**Search among crystals that contain silicon for a target longitudinal speed of sound**

Calculations with PET-OMAD-S in UPET 0.3.1 are made for one candidate at a time to find which of 14 crystals that contain silicon has a longitudinal speed of sound of 11.2 km/s to within 0.2 km/s. Starting point: volume per atom per candidate, from earlier calculations.

| candidate | structure | volume per atom (Å³) |
|---|---|---|
| SiC | NiAs type | 8.343 |
| CaSi2 | CdI2 type | 20.676 |
| Ti2NbVPdSi3 | Pmmm | 14.123 |
| ZrSiO4 | Cmmm | 10.270 |
| RuSiO4 | I4_1md | 9.108 |
| NbWSi2Ge2 | Amm2 | 14.622 |
| PdSi | Pnma | 14.527 |
| GaAgSiSe4 | I-4 | 24.599 |
| ZnHgSiSe2S2 | P-4 | 22.595 |
| TaW2Si6 | Fmmm | 13.700 |
| Si4GeSn3 | Cmm2 | 25.260 |
| Ni3IrSi8 | Pm-3m | 13.570 |
| Pt8SiGe3 | P4/mmm | 16.116 |
| HfSi2C3 | Cmc2_1 | 11.785 |

In earlier results for crystals that contain silicon, volumes per atom and longitudinal speeds of sound mostly moved in opposite directions: a larger volume per atom, a lower longitudinal speed of sound. This trend guides the selection here.

The search begins with Si4GeSn3, for which the result is 4.8 km/s.

Below target. The next candidate, RuSiO4, has a smaller volume per atom of 9.108 Å³ and returns 8.8 km/s.

Too low. Moving to a smaller volume per atom, SiC (8.343 Å³) is calculated and yields 11.1 km/s.

This crystal meets the target, and no further candidates need to be checked.